We searched 9 crystals that contain oxygen for one with a band gap of 3.1 eV, within 0.1 eV, computing the band gap of each candidate in turn with PBE+U in FLEUR. Before the calculations, the structures were relaxed with a different method, PBE. We already had the mean atomic mass of each candidate, listed here.

```
candidate  structure  mean atomic mass (u)
ZnO        rock salt                  40.7
MnPbO4          Cmmm                  54.4
MgO        rock salt                  20.2
Zn2NiO3        P-3m1                  39.6
NiO             R-3m                  37.3
CdO        rock salt                  64.2
SnO        rock salt                  67.4
LuCrO3          R-3c                  55.0
MnSnO4          Cmmm                  39.6
```

The choice is guided by earlier results for crystals that contain oxygen, in which a higher mean atomic mass mostly came with a smaller band gap.

1. For MnPbO4, the first candidate, the band gap is 0.0 eV.
2. Too low, so a lower mean atomic mass was needed next. MgO, with a mean atomic mass of 20.2 u, yields 4.5 eV.
3. Too high, so a higher mean atomic mass was needed next. NiO, with a mean atomic mass of 37.3 u, yields 3.1 eV.

The result falls within the tolerance, so this is the crystal the search was looking for.